Using PBE in VASP, the biaxial strain in the (001) plane was adjusted from run to run to bring the band gap of ZnSe (zinc blende) to 1.145 eV, within 0.002 eV. The available settings are limited to -1, -0.5, 0, +0.5 and +1 %.

At +1 %, the starting point, the result is 1.063 eV.

An undershoot at the very first run, which used the outermost setting, leaves a single direction open. Moving one step in that direction, to 0 %, gives 1.145 eV. The value is accepted, being within the tolerance, and the search ends.